Which of 9 crystals of space group P2_1/c has a density of 5.18 g/cm³, within 0.09 g/cm³? Candidates are calculated one after another with PBE+D3(BJ) in GPAW.

The table lists the candidates with their known mean atomic masses.

```
candidate  mean atomic mass (u)
SbTeI                     125.4
ZrS2                       51.8
CuTe2I                    111.4
ZrSe2                      83.1
As2Se3                     77.4
As2S3                      49.2
CuCl2                      44.8
CuTe2Cl                    88.5
CuTe2Br                    99.7
```

Within crystals of space group P2_1/c, earlier results link a higher mean atomic mass to a higher density in most cases, which guides the choice of candidates. The search opens with CuTe2Br, whose density comes out as 6.02 g/cm³. Too high a value calls for a lower mean atomic mass. The candidate As2Se3, with 77.4 u, is calculated next and gives 5.37 g/cm³. Since the result exceeds the target, As2S3 follows, its mean atomic mass being lower at 49.2 u. The result is 3.75 g/cm³. Since the result falls short of the target, ZrS2 follows, its mean atomic mass being higher at 51.8 u. The result is 4.38 g/cm³. No match was found. Judging by the results gathered and the rule used to steer the search, the expected mean atomic mass lies between 51.8 u and 77.4 u, but none of the candidates not yet tried falls within it. Of the crystals computed, As2Se3 came closest, at 5.37 g/cm³.